Here we search 14 crystals of space group R-3 for one with a mean nearest-neighbour distance of 1.9222 Å, accepting a deviation of 0.0100 Å. The calculations, made one candidate at a time, use PBE in the unnamed code. The table below gives the mean atomic mass of each candidate, which is known in advance.

| candidate | mean atomic mass (u) |
|---|---|
| GaIn3O6 | 51.0 |
| NaSbO3 | 38.5 |
| Ba2LaTaO6 | 69.1 |
| VMnO3 | 30.8 |
| LiBiO3 | 52.8 |
| NaNbO3 | 32.8 |
| Li2TaNbO6 | 38.4 |
| AgSbO3 | 55.5 |
| TiCoO3 | 31.0 |
| HfFeO3 | 56.5 |
| Al2S3 | 30.0 |
| IrMo3O8 | 50.7 |
| ZnFeC2O6 | 24.1 |
| Al3GaO6 | 24.7 |

Earlier results for crystals of space group R-3 show that those with a higher mean atomic mass mostly have a larger mean nearest-neighbour distance. We use this trend to guide our choice.

For the first run we choose Ba2LaTaO6, and obtain 2.1964 Å. The result exceeds the target. Following the rule of thumb, we move to a lower mean atomic mass and calculate IrMo3O8, whose mean atomic mass is 50.7 u. The result is 2.0338 Å. Assuming a straight line through the two most recent points, the target should correspond to a mean atomic mass of about 38.1 u. We therefore calculate Li2TaNbO6, whose mean atomic mass of 38.4 u is closest, and obtain 1.9986 Å. Because this is too high, the next run is for TiCoO3, a crystal with a lower mean atomic mass (31.0 u). It yields 1.9166 Å. This is the crystal we were looking for, and the search ends here after four runs.